Our question is at what biaxial strain in the (0001) plane the mean nearest-neighbour distance of TaW3Se4S4 (P3m1) reaches 2.4811 Å, allowing a tolerance of 0.0008 Å. To answer it, we run calculations with PBE+D3(BJ) in VASP 6.6.1. Only -0.8, 0, +0.8 and +1.6 % are available as settings for the runs, and any answer must be chosen from among them.

A first run at 0 % gives us 2.4758 Å. Since the result so far is too low and since stretching a crystal usually moves its atoms apart, the sensible next step is +1.6 %. Running it gives 2.4867 Å. If we draw a straight line through the two most recent results, it meets the target near +0.78 %. We therefore run at +0.8 %, the closest available setting, and get 2.4811 Å. That result is close enough to the target, 2.4811 Å, and the search ends after three runs.